**Target effective hole mass: a search among crystals of space group R3m**

Among 12 crystals of space group R3m, we want one whose effective hole mass is 0.281 mₑ, within 0.040 mₑ. The effective hole mass is calculated for each candidate in turn, with PBEsol in VASP 6.6.1.

The minimum direct gap for each candidate is already known from earlier calculations:

\begin{tabular}{lr}
\hline
candidate & minimum direct gap (eV) \\
\hline
Mg4HgS5 & 1.288 \\
Mg2SbCl & 0.620 \\
Zn5Se4S & 1.267 \\
Mg5Te4Se & 1.925 \\
InGaZnO4 & 1.159 \\
Mg4Cd4Se3S5 & 1.049 \\
MgZn3CdTe5 & 0.941 \\
ZnInPTe & 0.484 \\
GaInGeO4 & 1.679 \\
AgCNO & 1.698 \\
ScAgS2 & 1.807 \\
AlGa3As3P & 0.921 \\
\hline
\end{tabular}

Earlier results for crystals of space group R3m show that a larger minimum direct gap mostly goes with a larger effective hole mass. We use that to guide the choice.

First up is Mg4HgS5, with an effective hole mass of 0.448 mₑ. That is too high, so we move to a crystal with a smaller minimum direct gap: InGaZnO4, at 1.159 eV. It gives 1.023 mₑ. That went the wrong way. InGaZnO4 does not follow the rule of thumb, which tells us minimum direct gap is not all that counts. On with the search. Since the value is too high, we try AlGa3As3P, which has a smaller minimum direct gap of 0.921 eV. Result: 0.136 mₑ. Linear estimate from the last two results: a minimum direct gap of about 0.960 eV. Among the candidates left, MgZn3CdTe5 is closest (0.941 eV) and gives 0.256 mₑ. This crystal fits the requirement, which wraps up the search after four runs.